# On the strain along [001] under uniaxial stress required for a given density of ScGeSbSe4 (I-4m2)

For ScGeSbSe4 (I-4m2), the strain along [001] under uniaxial stress is sought at which the density equals 5.261 g/cm³ within a tolerance of 0.010 g/cm³. The calculations are done with PET-OMat-S in UPET. Runs are possible at -2.4, -1.2, 0, +1.2 and +2.4 %, and at no intermediate or other setting.

A first run is made at 0 %. It gives 5.211 g/cm³. With the value too low, the choice of the next setting follows from physics: stretching a crystal usually lowers its density. The run at −2.4 % gives 5.319 g/cm³. Drawing a straight line through the last two points puts the target near −1.1 %. The next run is therefore made at −1.2 %, the nearest available setting, and gives 5.264 g/cm³. This lies within the tolerance of the target value, and no further runs are needed.